Identifying, among crystals that contain oxygen, a crystal with a given mean nearest-neighbour distance

To find which of 11 crystals that contain oxygen reaches a mean nearest-neighbour distance of 1.6409 Å to within 0.0200 Å, candidates were calculated in turn using PBE as implemented in VASP. The following table lists the candidates with their previously known mean atomic masses.

| candidate | structure | mean atomic mass (u) |
|---|---|---|
| ZrSi3O8 | P3m1 | 25.3 |
| RuO2 | rutile | 44.4 |
| ZrTiSi2O8 | Pmm2 | 26.9 |
| LiNiAsO4 | I-4 | 29.2 |
| Na2TaNbO6 | Cm | 41.6 |
| AlSbO3 | cubic perovskite | 39.3 |
| SiO2 | R32 | 20.0 |
| In3Ag5O4 | Cmmm | 79.0 |
| MgNiO2 | P3m1 | 28.7 |
| InB3O6 | C2 | 24.3 |
| ZrMn2SnO6 | R3 | 41.6 |

Among crystals that contain oxygen, a higher mean atomic mass has in earlier results mostly gone with a larger mean nearest-neighbour distance, which served as a guide in choosing the next candidate.

The first candidate is InB3O6, whose mean nearest-neighbour distance comes out as 1.4543 Å. This is too low, so a crystal with a higher mean atomic mass is taken next: AlSbO3, with a mean atomic mass of 39.3 u. It gives 2.0325 Å. From the last two results, a linear estimate points to a mean atomic mass of about 29.1 u. Among the crystals not yet calculated, LiNiAsO4 lies nearest, at 29.2 u, and gives 1.8073 Å. Too high a value calls for a lower mean atomic mass, so ZrTiSi2O8, with 26.9 u, follows and gives 1.7429 Å. The result lies above the target, and the search moves to a lower mean atomic mass. For ZrSi3O8 (25.3 u) the calculation yields 1.6476 Å. Its result meets the target of 1.6409 Å within the tolerance, which identifies it as the crystal sought.